# Finding a crystal with the right volume per atom among crystals of three elements

The task is to pick, from 12 crystals of three elements, the one whose volume per atom is 10.6 Å³ within 0.6 Å³. We work through the candidates one by one, using r2SCAN in VASP.

Here is the mean atomic mass of each candidate, known before the search begins.

```
candidate              mean atomic mass (u)
InSiPb (P6_3/mmc)                       117
CuPtSb (half-Heusler)                   127
Zr5HfC6 (C2/m)                           59
ScAuO2 (R-3m)                            68
ZrHf4N5 (Immm)                           88
CdAg2Sn (Pm)                            112
HfSn3Se8 (I-42m)                         97
Sc3GaN4 (C2/c)                           33
LaZn3Pb2 (P6/mmm)                       125
Pd4SiGe (Pmmn)                           88
CuBiTe2 (R-3m)                          132
PdAsSe (P2_13)                           87
```

Among crystals of three elements, earlier results show that the volume per atom is mostly larger when the mean atomic mass is higher. This guides our choice of candidate.

First up is CuPtSb, for which we obtain 18.9 Å³. To bring the value down toward the target, we try PdAsSe, with a lower mean atomic mass of 87 u. The result is 19.3 Å³. The rule of thumb did not hold for PdAsSe, whose result moved away from the target. Other things besides the mean atomic mass play a role, so the search goes on. We are above the target, so we go to Sc3GaN4, whose mean atomic mass of 33 u is lower. This gives 11.0 Å³. This is within the tolerance of the target, so this crystal is the one we were looking for.